Which of 11 crystals that contain barium has a formation energy of −2.02 eV/atom, within 0.10 eV/atom? The formation energy is calculated with PBEsol in GPAW, one candidate at a time.

The following table lists the volume per atom for every candidate, taken from earlier calculations.

| candidate | structure | volume per atom (Å³) |
|---|---|---|
| Ba2CaMoO6 | Fm-3m | 14.6 |
| BaCd2P2 | P-3m1 | 24.8 |
| BaSrHgBi2 | Ima2 | 36.9 |
| BaLiP | P-62m | 25.1 |
| BaSrTi2O6 | Fm-3m | 12.3 |
| BaHfS3 | P4mm | 24.3 |
| BaSrWMoO8 | I-4 | 15.4 |
| BaMnAu2 | P4/mmm | 22.0 |
| BaNaCeNbO6 | F-43m | 14.8 |
| BaLaAl4 | P6/mmm | 26.1 |
| Ba2FeTeO6 | Fm-3m | 13.6 |

The search is guided by a trend seen in earlier results for crystals that contain barium: where the volume per atom is larger, the formation energy is mostly higher as well.

For the first candidate, BaMnAu2, the formation energy comes out as −0.14 eV/atom.

This is too high, so the next candidate has a smaller volume per atom: Ba2FeTeO6, at 13.6 Å³. It gives −1.99 eV/atom.

Its result meets the target of −2.02 eV/atom within the tolerance, and the search among the crystals ends.